## A target volume per atom among crystals that contain cadmium

This search goes through 10 crystals that contain cadmium to find one with a volume per atom of 31.89 Å³, within 0.80 Å³. Candidates are calculated one by one with LDA, using SIESTA. For every candidate, the mean atomic mass is already known. It is listed in the table below.

| candidate | structure | mean atomic mass (u) |
|---|---|---|
| MgCd3Se2S2 | Cm | 72.95 |
| Be2Cd4Te3Se3 | P3m1 | 90.61 |
| ZnAl2Ga2CdO8 | Imm2 | 35.66 |
| In2Cd | antifluorite | 114.02 |
| Mg2ZnCdO4 | Pm | 36.30 |
| ZnCdTe2 | P-4m2 | 108.25 |
| Al3InCd2O8 | R-3m | 39.18 |
| Ga2CdTe4 | I-4 | 108.89 |
| ZnCdSe2O6 | P2_1/c | 43.17 |
| MgIn4CdTe8 | F-43m | 115.49 |

For crystals that contain cadmium, earlier results give a useful rule: when the mean atomic mass is higher, the volume per atom is mostly larger too. The choice below follows this rule.

1. Candidate 1 is Al3InCd2O8, with a calculated volume per atom of 11.02 Å³.
2. To raise the result, we choose a higher mean atomic mass. The candidate MgIn4CdTe8 (115.49 u) gives 32.05 Å³.

This result is within the tolerance, so this is the crystal being sought.